Here, 11 crystals with the Heusler structure that contain molybdenum are candidates for a lattice parameter a of 6.21 Å, with a tolerance of 0.02 Å. Their lattice parameters a are calculated singly with MACE-MPA-0, run in MACE, until one fits. The table below gives the known mean atomic mass of every candidate.

```
candidate,mean atomic mass (u)
AlFe2Mo,58.7
V2RuMo,74.7
MnMo2Si,68.7
ZrNbMo2,94.0
NbAlMo2,77.9
TiNbMo2,83.2
Ni2MoSn,83.0
AlOs2Mo,125.8
TiTaMo2,105.2
AlNi2Mo,60.1
NbWMo2,117.2
```

The choice of candidates is guided by a trend seen in earlier results for crystals with the Heusler structure that contain molybdenum, in which a higher mean atomic mass is mostly accompanied by a larger lattice parameter a. Calculated first, MnMo2Si has a lattice parameter a of 5.99 Å. The result falls short of the target, and the search turns to a higher mean atomic mass. The choice is ZrNbMo2, at 94.0 u, which yields 6.59 Å. The target should lie near a mean atomic mass of 78.0 u, by a straight line through the last two results. NbAlMo2 has 77.9 u, the nearest value left. The calculation gives 6.38 Å. Since the value is too high, the next candidate should have a lower mean atomic mass. V2RuMo, with 74.7 u, gives 6.08 Å. After four runs, the search closes without a match. Taken together with the rule that guided it, the results point to a crystal whose mean atomic mass lies between 74.7 u and 77.9 u, yet none of the remaining candidates falls in that range. The nearest result was that of V2RuMo, at 6.08 Å.